The task is to find, among 8 crystals that contain tellurium, a crystal with a maximum atomic spin moment of 6.617 μB to within 0.100 μB. Each candidate is calculated in turn with PBE in VASP.

For each candidate, the mean nearest-neighbour distance has already been calculated, and these values are collected in the following table.

| candidate | structure | mean nearest-neighbour distance (Å) |
|---|---|---|
| VCr3Te6 | R-3 | 2.7352 |
| Ni2PtTeO6 | R3 | 2.0687 |
| TiTe | rock salt | 2.8526 |
| MnTe2 | Pa-3 | 2.7534 |
| CsCrP2Te7 | C2 | 2.6656 |
| ZrCrAgTe4 | P2/m | 2.8314 |
| MnTe | R-3m | 2.8895 |
| Eu2TeSe | R-3m | 3.1180 |

For crystals that contain tellurium, earlier results indicate that the maximum atomic spin moment is mostly larger where the mean nearest-neighbour distance is larger, and the search made use of this.

1. For the first candidate, Ni2PtTeO6, the calculation gives 1.545 μB.
2. To raise the result, we choose a crystal with a larger mean nearest-neighbour distance, MnTe at 2.8895 Å, which gives 4.096 μB.
3. Since the result lies below the target, we turn to a crystal with a larger mean nearest-neighbour distance, namely Eu2TeSe (3.1180 Å), which yields 6.606 μB.

That places it within the tolerance, and the search concludes after three runs.